## The change in volume per atom across chlorine-doped crystals and the choice of a candidate

In this protocol the change in volume per atom of 13 chlorine-doped crystals is calculated one crystal after the other with PBE in CP2K until one of them reaches 6.7 % within 0.5 %. The table below gives, for each candidate, the distance to the site's neighbours obtained in earlier calculations.

| candidate | crystal structure | defect | mean distance to neighbours (Å) |
|---|---|---|---|
| Sr3PbO | Pm-3m | Cl-doped, cell of 35 atoms | 2.9042 |
| LuY2ScO6 | P3m1 | Cl-doped, cell of 30 atoms | 2.8616 |
| ZnCdSeS | Pmm2 | Cl-doped, cell of 32 atoms | 2.7761 |
| Pb3TeS2 | P-3m1 | Cl-doped, cell of 24 atoms | 3.2525 |
| Mg3CdO4 | P4/mmm | Cl-doped, −1% biaxial strain in the (001) plane, cell of 32 atoms | 2.5629 |
| SnPbSeS | Pmm2 | Cl-doped, cell of 32 atoms | 3.1420 |
| La2O3 | P-3m1 | Cl-doped, cell of 30 atoms | 2.7755 |
| CsAlO2 | Fd-3m | Cl-doped, cell of 32 atoms | 2.3987 |
| Sn2Sb2Te5 | Cm | Cl-doped, cell of 36 atoms | 3.2313 |
| SnPb2Se3 | P-3m1 | Cl-doped, cell of 24 atoms | 3.1848 |
| Sr2ZrTiO6 | I4/m | Cl-doped, cell of 40 atoms | 2.4385 |
| Ge2SnTe2Se | P3m1 | Cl-doped, cell of 24 atoms | 2.8632 |
| HfTiN2 | P4/mmm | Cl-doped, +2% biaxial strain in the (001) plane, cell of 32 atoms | 2.4388 |

For chlorine-doped crystals, earlier results indicate that a larger distance to the site's neighbours mostly comes with a smaller change in volume per atom, so the next candidate is picked accordingly.

1. The search starts with Cl-doped SnPbSeS, whose change in volume per atom is calculated to be 0.4 %.
2. To raise the value toward the target, a crystal with a smaller distance to the site's neighbours is chosen next: Cl-doped La2O3, at 2.7755 Å, which gives 3.9 %.
3. The straight line through the last two results hits the target near 2.4823 Å in distance to the site's neighbours. Of the crystals left, Cl-doped HfTiN2 is nearest, with 2.4388 Å. It comes out at 1.2 %.
4. The result for Cl-doped HfTiN2 moved away from the target, contrary to the rule of thumb, so the distance to the site's neighbours is evidently not the only factor. The search continues nonetheless. Because the last result is too low, we move to Cl-doped CsAlO2, whose distance to the site's neighbours of 2.3987 Å is smaller. The calculation yields 6.6 %.

With this value inside the tolerance, the crystal sought has been found, and the search ends after four runs.